The question is which of 12 crystals of space group P3m1 that contain arsenic has an estimated Vickers hardness of 5.3 GPa, within 0.1 GPa. The estimated Vickers hardness is calculated with PBEsol in the unnamed plane-wave code, one candidate at a time. The bulk modulus of each candidate is known from earlier calculations and is listed in the following table.

```
candidate    bulk modulus (GPa)
B3AsPN                      182
Al6Sb2AsP3                   70
Al3AsPN                      94
AlIn2AsP2                    68
Ga3InAs2N2                   88
Al3Ga3SbAs5                  66
AlGa3In2As6                  64
GaAl3As4                     72
GaInAs2                      60
Al3Sb2As                     58
AlGaInAs3                    65
Al3SbAsP                     68
```

In earlier results for crystals of space group P3m1 that contain arsenic, the bulk modulus and the estimated Vickers hardness mostly rise together, and this relation guided which candidate came next.

1. For Al3Ga3SbAs5, the first crystal calculated, the estimated Vickers hardness is 5.7 GPa.
2. The value being too high, the search turns to GaInAs2, which has a lower bulk modulus (60 GPa). Its calculated value is 4.7 GPa.
3. The result lies below the target, and the search moves to a higher bulk modulus. For AlGaInAs3 (65 GPa) the calculation yields 5.3 GPa.

Its result meets the target of 5.3 GPa within the tolerance, which identifies it as the crystal sought.